KBrO3 (R3m): setting the volume per atom with the biaxial strain in the (0001) plane

The question here is at which biaxial strain in the (0001) plane the volume per atom of KBrO3 (R3m) reaches 16.9 Å³, within 0.1 Å³. We answer it with r2SCAN calculations in GPAW. The available settings are limited to 0, +1.2, +2.4 and +3.6 %.

Our first try is at +2.4 %, which gives 17.3 Å³. Our current value is too high, and stretching a crystal usually gives it more volume. The search therefore moves to +1.2 %, which gives 17.1 Å³. A straight line through the last two runs reaches the target at about 0.0 %. The nearest setting available is 0 %, which gives 16.9 Å³. That is within the tolerance, so the search ends here.

The table below lists all the runs described above, in the order in which they were made.

| strain (%) | volume per atom (Å³) |
|---|---|
| 2.4 | 17.3 |
| 1.2 | 17.1 |
| 0 | 16.9 |